To find the pressure at which AlRh (CsCl type) has a volume per atom of 13.3 Å³ (within 0.1 Å³), I did a series of PBEsol runs with SIESTA. We can run at 0, 5, 10 and 15 GPa, but not at anything in between or beyond those.

A first calculation at 10 GPa came out at 12.7 Å³. So far the value had come out too low. As pressure lowers the volume per atom, the sensible next step was 5 GPa, and that run gave 13.0 Å³. Drawing a straight line through the last two results gives about 0.0 GPa for the target. The closest setting I could use was 0 GPa, and there the result was 13.3 Å³. That falls within the tolerance, so no further runs were needed.

The table below gathers all of those runs, in the order they were made.

```
pressure (GPa)  volume per atom (Å³)
10                              12.7
5                               13.0
0                               13.3
```